Candidates from a set of 12 crystals of space group I-42m are calculated one at a time with LAK in VASP 6.6.1, until one shows a minimum direct gap of 0.439 eV within 0.100 eV. Before these calculations, the crystal structures are relaxed with r2SCAN.

The table collects the mean atomic mass of the candidates, which we know before starting.

```
candidate   mean atomic mass (u)
HfAl2PbO6                  53.56
TiAl2PbO6                  40.50
KLaZr2O6                   45.64
LaAl2BiO6                  49.78
GaIn3Se4                   91.26
Zn2AgBO4                   39.18
ZrCdCu2Se4                 80.83
ZnCu2GeSe4                 72.62
ScGaAg2S4                  57.33
GaAg2BiS4                  77.84
ZrAl2PbO6                  44.84
CdCu2SnSe4                 84.26
```

Earlier results for crystals of space group I-42m show that those with a higher mean atomic mass mostly have a smaller minimum direct gap, and this trend guides the choice among the candidates.

1. We start with ZrAl2PbO6, whose minimum direct gap comes out at 3.190 eV.
2. Being above the target, this points to a crystal with a higher mean atomic mass, and ZrCdCu2Se4, at 80.83 u, yields 1.198 eV.
3. To bring the value down, we select GaIn3Se4, whose mean atomic mass of 91.26 u is higher, and obtain 0.430 eV.

The result identifies this crystal as the one sought.